**Finding the biaxial strain in the (001) plane at which Rb2NaBiCl6 (P4/mmm) reaches the wanted mean nearest-neighbour distance**

This report tracks a search for the biaxial strain in the (001) plane that brings the mean nearest-neighbour distance of Rb2NaBiCl6 (P4/mmm) to 2.864 Å within 0.002 Å, using PBE in VASP 6.6.1. The available settings are limited to -1, 0, +1 and +2 %.

We start at +2 % and obtain 2.877 Å. It is known that stretching a crystal usually moves its atoms apart. With the value too high, the next setting is 0 %, and it gives 2.848 Å. The last two runs, joined by a straight line, point to about +1.1 %. The nearest setting available is +1 %, which gives 2.863 Å. This is close enough to the target, and the search ends after three runs.